# Searching crystals that contain bismuth for a target minimum direct gap

Goal: among 12 crystals that contain bismuth, one with a minimum direct gap of 2.426 eV, within 0.100 eV. The minimum direct gap is calculated per candidate with r2SCAN in the unnamed plane-wave code.

For each candidate the mean nearest-neighbour distance is already known from previous calculations, as shown below.

```
candidate	mean nearest-neighbour distance (Å)
Bi2S3 (R-3)	2.7854
NbBiO4 (Pnna)	1.9485
CaLiBi (P4/nmm)	3.0228
HfPbBi2O6 (Pmm2)	2.1329
KGe2BiO6 (I-42m)	2.0290
Na6BiSb (P-6m2)	3.1303
LaAl2BiO6 (R32)	2.0122
KBiTe2 (R-3m)	3.2624
LaLu2BiO6 (P-3m1)	2.2207
NaHf2BiO6 (R3)	2.1100
ScBiO3 (R-3c)	2.1358
YNiBi (half-Heusler)	2.7927
```

Among crystals that contain bismuth, a larger mean nearest-neighbour distance has mostly gone with a smaller minimum direct gap in earlier results. The search uses this to choose candidates.

Starting with Na6BiSb, we get 0.564 eV.

The result falls short of the target. We pick a crystal with a smaller mean nearest-neighbour distance, LaLu2BiO6 at 2.2207 Å, and obtain 2.281 eV.

A straight line through the last two results puts the target at a mean nearest-neighbour distance of about 2.1439 Å. Of those left, ScBiO3 comes nearest (2.1358 Å), and it gives 2.418 eV.

The search ends with this crystal, which meets the target after three runs.